**Which of the crystals of two elements has the wanted elastic constant C12**

There are 10 crystals of two elements to choose from, and the goal is an elastic constant C12 of 59.7 GPa within 3.0 GPa. Candidates are calculated in turn with PBE+D3 in VASP. Here is the volume per atom of each candidate, taken from earlier calculations:

| candidate | structure | volume per atom (Å³) |
|---|---|---|
| Mg3P2 | P-3m1 | 18.98 |
| SiC | P6_3mc | 10.39 |
| CdTe | wurtzite | 34.89 |
| BP | zinc blende | 11.57 |
| CdSe | wurtzite | 28.63 |
| BN | zinc blende | 5.91 |
| AlAs | zinc blende | 23.12 |
| MgTe | rock salt | 25.87 |
| SnC | zinc blende | 16.35 |
| GaSb | zinc blende | 29.38 |

For crystals of two elements, earlier results link a larger volume per atom to a lower elastic constant C12 in most cases. This is used to pick the next candidate. The search begins with GaSb, which gives 35.2 GPa. The result is below the target, so I moved to a crystal with a smaller volume per atom, namely AlAs at 23.12 Å³. It gives 52.6 GPa. The straight line through the two most recent results crosses the target at a volume per atom of about 20.57 Å³. Mg3P2, at 18.98 Å³, is the closest candidate left and gives 58.2 GPa. That matches the target within the tolerance, so the search stops with this crystal.